Search for a given density among crystals that contain nitrogen

The question addressed here is which of 11 crystals that contain nitrogen has a density of 6.33 g/cm³, within 0.30 g/cm³. The density is calculated for one candidate at a time with SevenNet-0 in SevenNet 0.13.0. Each candidate's mean atomic mass has been determined previously and is shown below.

```
candidate   structure  mean atomic mass (u)
Al2GaBN4         P3m1                    24
Zr2Ti2CrN5       Immm                    40
AlGa2BN4           Pm                    29
Sc2InBN4       P4/mmm                    34
Ge2SiN4           R3m                    33
ScN          P6_3/mmc                    29
ZrTiCrN3         Imm2                    39
Hf3TiC3N          R3m                    79
TaNbN2           Amm2                    75
Al3In2N5         Immm                    38
Zr2NbCN2        P-3m1                    53
```

Among crystals that contain nitrogen, previous calculations indicate that a higher mean atomic mass generally accompanies a higher density. The search is directed accordingly.

For Ge2SiN4, the first candidate, the density is found to be 5.65 g/cm³. This result is too low, so a crystal with a higher mean atomic mass is taken next: ZrTiCrN3, whose mean atomic mass is 39 u. It gives 6.19 g/cm³. The result matches the target of 6.33 g/cm³, so this crystal is the one sought, found after two runs.